# Searching crystals of space group Pm-3m that contain sulfur for a chosen density

The search ran over 11 crystals of space group Pm-3m that contain sulfur, looking for a density of 3.111 g/cm³ within 0.070 g/cm³. Candidates were calculated one after another with PBE in Quantum ESPRESSO 7.5.

For every candidate the mean atomic mass was on hand from the start, listed in the table below.

\begin{tabular}{lr}
\hline
candidate & mean atomic mass (u) \\
\hline
Cs3SF & 89.96 \\
Sr4SeS3 & 65.70 \\
Ba3CaS4 & 72.54 \\
Ba3SnS4 & 82.37 \\
La4Se3S & 103.08 \\
Ba3PbS4 & 93.43 \\
Y4PS3 & 60.35 \\
S & 32.06 \\
Ba3MgS4 & 70.57 \\
Mg4SO3 & 22.16 \\
Ba3GeS4 & 76.61 \\
\hline
\end{tabular}

Among crystals of space group Pm-3m that contain sulfur, earlier results showed a higher mean atomic mass mostly going with a higher density, and that guided which candidate we picked.

First up was La4Se3S. Its density was 6.173 g/cm³.

Since the result was above the target, we moved to a lower mean atomic mass and took Mg4SO3 (22.16 u), which gave 3.066 g/cm³.

That matched the target of 3.111 g/cm³, and the search ended after two runs.